The search described below seeks the strain along [001] under uniaxial stress at which Ta2O5 (Cmmm) has a density of 7.22 g/cm³, within 0.01 g/cm³, with every run done with PBE in VASP. Runs are available at 0, +1.5, +3 and +4.5 % and at no other settings, which means the setting in question can only be one of these.

The initial run is made at 0 % and gives 7.41 g/cm³. It is known that stretching a crystal usually lowers its density. With the current value too high, this pointed the search toward +3 %, and the run there gave 7.22 g/cm³. The result is within the tolerance of the target, which concludes the search.